The runs below search 12 crystals of space group P3m1 for one with a Young's modulus of 100 GPa, within 4 GPa. Candidates are taken in turn, and each is calculated with PBEsol in Quantum ESPRESSO. The table below shows the volume per atom of every candidate, as known from earlier calculations.

| candidate | volume per atom (Å³) |
|---|---|
| Hg2SeS | 27.160 |
| TaMoN | 12.629 |
| ZnCd3Te4 | 32.737 |
| CdHgSeS | 26.830 |
| MgCdSe2 | 27.214 |
| Sc2AlN3 | 12.946 |
| AlIn3As4 | 26.798 |
| SrGaGeH | 18.527 |
| Zn3Te2S | 24.937 |
| Cd3TeS2 | 27.772 |
| Al3SbAsP | 23.962 |
| AlGaTlP3 | 22.339 |

For crystals of space group P3m1, earlier results show that the volume per atom and the Young's modulus mostly move in opposite directions, with a larger volume per atom usually meaning a lower Young's modulus. This pattern guided which candidates were tried.

For Sc2AlN3, the first crystal tried, the result is 141 GPa.

Since the value lies above the target, the search moves to a larger volume per atom and takes SrGaGeH (18.527 Å³), which yields 101 GPa.

That result matches the target of 100 GPa, so this crystal is the one that was sought.